### Identification of a crystal with a prescribed minimum optical phonon frequency among crystals of two elements

Calculations with PET-OMat-S in UPET 0.3.1 are performed on one candidate at a time to find which of 17 crystals of two elements has a minimum optical phonon frequency of 145.1 cm⁻¹, within 5.0 cm⁻¹.

Earlier calculations provide the bulk modulus for each candidate, as summarized below.

| candidate | structure | bulk modulus (GPa) |
|---|---|---|
| Co2Cu | CdI2 type | 174.58 |
| La2Sn | P6_3/mmc | 46.04 |
| NiIr7 | C2/m | 311.38 |
| Ni8W | I4/mmm | 214.09 |
| V3Mo5 | Im-3m | 228.96 |
| MnCr5 | Cmmm | 181.36 |
| NiGe2 | fluorite | 107.88 |
| In2Co3 | R-3m | 98.58 |
| Nb15In | Pm-3m | 159.42 |
| FeCu3 | Cu3Au type | 131.44 |
| Cd4Pt3 | C2/m | 77.36 |
| CdSe | NiAs type | 60.37 |
| MnPd7 | Cmmm | 130.61 |
| In2Fe3 | R-3m | 85.57 |
| MnCo7 | Cmm2 | 100.04 |
| LaY | R-3m | 29.91 |
| AgMo3 | Pm-3n | 209.33 |

Earlier results indicate that, within crystals of two elements, the minimum optical phonon frequency mostly rises with the bulk modulus: those with a higher bulk modulus have a higher minimum optical phonon frequency. The search was directed on this basis.

The first crystal examined is V3Mo5, and its minimum optical phonon frequency is 179.3 cm⁻¹. The result lies above the target. Accordingly, Co2Cu, whose bulk modulus of 174.58 GPa is lower, is calculated next and gives 103.6 cm⁻¹. From a straight line through the last two points, the target is expected near a bulk modulus of 204.39 GPa. Among those remaining, AgMo3 (209.33 GPa) is nearest, and its calculation gives 76.8 cm⁻¹. Against the expected trend, AgMo3 gives a value further from the target. Evidently the bulk modulus is not the sole factor, and further candidates are examined. To raise the result, a crystal with a higher bulk modulus is selected: Ni8W (214.09 GPa). Its calculation yields 146.6 cm⁻¹. This crystal meets the target within the tolerance and is thus the one being looked for.